## Choosing among crystals of space group R3m to match a set transverse speed of sound

This page records a search among 10 crystals of space group R3m for a transverse speed of sound of 3.09 km/s, with a tolerance of 0.07 km/s. Each candidate is calculated in turn with WC in SIESTA 5.4.2.

For every candidate, the mean atomic mass is known in advance and is listed below.

```
candidate  mean atomic mass (u)
KNbO3                      36.0
SnPbSeS                   109.2
Al2AsP                     40.0
ZnAlPSe                    50.6
ZnAlSbSe                   73.3
Zn2TeSe                    84.3
Hg2TeSe                   151.9
Mg2TeSe                    63.8
MgGeN2                     31.2
InAgSeS                    83.4
```

For crystals of space group R3m, previous results suggest that the transverse speed of sound is usually lower when the mean atomic mass is higher. This steers the search. A first calculation, for Hg2TeSe, yields a transverse speed of sound of 1.31 km/s. Since the value is too low, a crystal with a lower mean atomic mass comes next. That is ZnAlSbSe, at 73.3 u, and it yields 2.37 km/s. The result is too low. Choosing a lower mean atomic mass, we take Al2AsP, whose mean atomic mass is 40.0 u, and get 3.74 km/s. From a straight line through the last two results, the mean atomic mass we want is about 55.8 u. The nearest remaining candidate is ZnAlPSe (50.6 u), giving 3.11 km/s. The result meets the target of 3.09 km/s, so this is the crystal we wanted.